# Candidates for a target effective electron mass among crystals that contain yttrium

This section searches 12 crystals that contain yttrium for one with an effective electron mass of 0.34 mₑ to within 0.01 mₑ, calculating the effective electron mass of each candidate in turn with r2SCAN in VASP 6.6.1. The band gap of each candidate, known from earlier calculations, is listed below.

| candidate | structure | band gap (eV) |
|---|---|---|
| NaYBr2Cl2 | R3m | 4.3 |
| YScInN3 | Pm | 1.6 |
| YSc2AlO6 | P-6m2 | 4.0 |
| Y5InN6 | P2/m | 1.1 |
| YGaCu2O4 | Imm2 | 1.5 |
| YSc7In4N12 | I4mm | 0.8 |
| Y2BeP2S | P-6m2 | 1.3 |
| YSc2Al3N6 | P2/m | 1.2 |
| YAl3F12 | Im-3m | 8.0 |
| YSc4N5 | R-3m | 0.3 |
| LaYSc2O6 | P4/mmm | 3.0 |
| Y6ScInN8 | R-3m | 0.8 |

Earlier results for crystals that contain yttrium show that those with a larger band gap mostly have a larger effective electron mass. This guides the choice of candidates.

Starting with YSc2AlO6 gives 0.63 mₑ. Above target, so the next choice is YScInN3, with a smaller band gap of 1.6 eV. It yields 0.49 mₑ. This is too high, so a crystal with a smaller band gap is next: YSc7In4N12, with a band gap of 0.8 eV. It gives 0.30 mₑ. From the last two results, a linear estimate places the target at a band gap of about 1.0 eV. The candidate nearest to this is Y5InN6, with a band gap of 1.1 eV. It gives 0.29 mₑ. The result for Y5InN6 moved away from the target, against the rule of thumb. The band gap is therefore not all that counts. The search continues. Since the result falls short of the target, the search turns to YGaCu2O4, whose band gap is larger, at 1.5 eV. Its result is 0.64 mₑ. The value is above the target. The next candidate, YSc2Al3N6, has a smaller band gap (1.2 eV) and gives 0.34 mₑ. With a deviation from 0.34 mₑ inside the tolerance, this crystal is the one sought.